# Setting the band gap of SiGeP2 (single layer) by varying the share of Ge replaced by Sn

For SiGeP2 (single layer), the band gap depends on the share of Ge replaced by Sn. The aim is a band gap of 1.22 eV, within 0.03 eV. We calculate it with PBE+D3(BJ) in GPAW 26.7.0. The structures used here come from an earlier relaxation with PBEsol. Only the settings 0, 33.3, 66.7, 83.3 and 100 % can be computed. Values between them are not available.

The first run, at 66.7 %, gives 1.42 eV.

The value is too high, but one run gives no direction. A further run at 100 % is needed. It yields 1.21 eV. This lies within the tolerance of the target, so the search ends.